### Searching over the strain along [100] under uniaxial stress for a wanted Fermi velocity of ZrHfN2 (P4/mmm)

The task is to find the strain along [100] under uniaxial stress at which ZrHfN2 (P4/mmm) has a Fermi velocity of 9.96 ×10⁵ m/s. A deviation of 0.01 ×10⁵ m/s is allowed. Each run uses PBEsol+SOC in GPAW. The crystal structures were relaxed beforehand with r2SCAN. The calculations can be done only at -2, -1, 0, +1 and +2 %.

We start at +1 %. The result is 9.92 ×10⁵ m/s. The value is too low. To find the direction, we try +2 %. This gives 9.90 ×10⁵ m/s. The last two runs give a linear estimate of about -1.0 %. The nearest available setting is -1 %. There we get 10.00 ×10⁵ m/s. A straight line through the last two runs reaches the target at about +0.2 %. The nearest available setting is 0 %. It gives 9.96 ×10⁵ m/s. The result agrees with 9.96 ×10⁵ m/s within the tolerance. The search ends after four runs.